The question is which of 15 crystals of 5 elements has a shear modulus of 88.25 GPa, within 4.00 GPa. The shear modulus is calculated with PET-OMat-S in UPET, one candidate at a time. Previous calculations provide the volume per atom for all candidates, as follows:

```
candidate             volume per atom (Å³)
In2CdSnAs2P2 (Fmm2)                   27.9
GaAgHg2Se3S (Cm)                      27.2
Sc6Al3GaIn2N12 (P-1)                  10.9
YScAl8In2N12 (Cm)                     12.2
Al2In3BSb3P3 (P31m)                   26.1
Zr4Pd3PtSi2Ge2 (Pm)                   17.0
Cu4SeC4S3N4 (R3m)                     18.1
InTlCu2Se2S2 (P-4)                    24.1
ZnCuAgSnSe4 (P1)                      25.5
Al3InSbAsP2 (Pmm2)                    25.0
Mg4SiGeSn2N8 (P1)                     12.9
Zr2PdPtSiGe (Pmm2)                    19.4
Zn2Cd3Te2Se2S (Cm)                    28.7
FeCoNi8PdPt (Pm)                      11.7
Ta4WMoC2N4 (Cm)                       10.8
```

Earlier results for crystals of 5 elements show that those with a larger volume per atom mostly have a lower shear modulus. I used this to choose the candidates. I started with InTlCu2Se2S2. Its shear modulus comes out as 20.88 GPa. Since the value is too low, the next choice is Zr4Pd3PtSi2Ge2, whose volume per atom is smaller at 17.0 Å³. The result is 77.33 GPa. Too low. I moved to a smaller volume per atom with YScAl8In2N12 (12.2 Å³), which gives 88.74 GPa. So this crystal is the one that was wanted, and no further candidates need to be checked.